We are given 14 crystals of space group Pmmm and wish to find one whose transverse speed of sound lies within 0.1 km/s of 2.8 km/s. The transverse speed of sound is computed for a single candidate at a time, with SevenNet-0 in SevenNet 0.13.0.

The following table lists the mean nearest-neighbour distance of the candidates, as found in earlier calculations.

| candidate | mean nearest-neighbour distance (Å) |
|---|---|
| Fe2CoNi4Pd | 2.490 |
| CoCuAuSn | 2.702 |
| NiPdPtRu | 2.699 |
| MnNi5CuPt | 2.484 |
| TaNbW2 | 2.808 |
| MnZnNiRh | 2.570 |
| Hf2TiNbO8 | 2.048 |
| Co2NiPt | 2.470 |
| FeCoAuPd | 2.703 |
| FeCoPt2 | 2.648 |
| SnSiO4 | 1.888 |
| HfTaNb2O8 | 2.053 |
| HfSiGe2O8 | 1.885 |
| NiCuPdSb | 2.667 |

In earlier results for crystals of space group Pmmm, those with a larger mean nearest-neighbour distance have mostly had a lower transverse speed of sound, so we choose candidates with this in mind. Take HfSiGe2O8 first. Its calculated transverse speed of sound is 4.1 km/s. Too high, so a larger mean nearest-neighbour distance is wanted. We take Co2NiPt (2.470 Å), which yields 2.5 km/s. The target has not been reached, and so the next choice is HfTaNb2O8, with a smaller mean nearest-neighbour distance (2.053 Å). This gives 2.7 km/s. This is the crystal that meets the target of 2.8 km/s, and we stop after three runs.